Required biaxial strain in its plane for a given electron affinity of BiSbTeSe2 (single layer)

I want to know at what biaxial strain in its plane the electron affinity of BiSbTeSe2 (single layer) comes to 4.45 eV, within 0.03 eV, and I determine this from r2SCAN calculations run in the unnamed plane-wave code. For this check, calculations are possible at -2, -1, 0, +1 and +2 % only, and I cannot add intermediate settings.

My first setting was 0 %, which gives 4.72 eV. That is too high, and one run does not tell me which direction to go, so I tried -2 % next. It gives 4.44 eV. That is within tolerance, so I stopped there.